### Which strain along [010] under uniaxial stress brings the mean nearest-neighbour distance of ReMoO6 (Pmm2) to a set value

At which strain along [010] under uniaxial stress does ReMoO6 (Pmm2) have a mean nearest-neighbour distance of 1.811 Å, within 0.002 Å? To find out, we run PBEsol calculations in VASP 6.6.1 at several settings. Here the available settings are -4.5, -3, -1.5 and 0 %, and results exist for no others.

A first calculation at −3 % yields 1.824 Å.

We know that stretching a crystal usually moves its atoms apart. With the value so far too high, this tells us to continue with −4.5 %, and that run yields 1.812 Å.

With this result inside the tolerance, the search is finished.